Our aim was to locate the strain along [100] under uniaxial stress at which Ti3IrSi4 (Pm) has a mean nearest-neighbour distance of 2.4395 Å, allowing a deviation of 0.0010 Å, and we did this through a series of LDA calculations in the unnamed plane-wave code. Only the settings -2.25, -1.5, -0.75 and 0 % were available for runs, and no values between them have been computed.

Our starting point was -0.75 %, where the calculation gave 2.4473 Å.
Since stretching a crystal usually moves its atoms apart, and the value found so far was too high, the search shifted to -2.25 %, where the result was 2.4312 Å.
The last two runs, joined by a straight line, point to about -1.48 %. At -1.5 %, the nearest setting we could use, the calculation gave 2.4392 Å.
This lies within the tolerance, so the search ended here after three runs.

The runs discussed in this report are summarised below, arranged in the order in which they were performed.

```
strain (%),mean nearest-neighbour distance (Å)
-0.75,2.4473
-2.25,2.4312
-1.5,2.4392
```